We look for the pressure at which TiAl3 (I4/mmm) has an electron mean free path at 300 K of 18.25 nm. A deviation of up to 0.10 nm is accepted. The calculations use PBEsol in the unnamed plane-wave code. Calculations are available only at 0, 3, 6 and 9 GPa.

At 0 GPa, the first run gives 15.43 nm.

The first run was made at a setting at one end of the range, and its value was too low, so only settings on one side remain. The next run therefore uses 3 GPa, which gives 16.44 nm.

A straight line through the last two runs reaches the target at about 8.4 GPa. The nearest available setting is 9 GPa. It gives 18.26 nm.

This is within the tolerance of the target. The search stops here.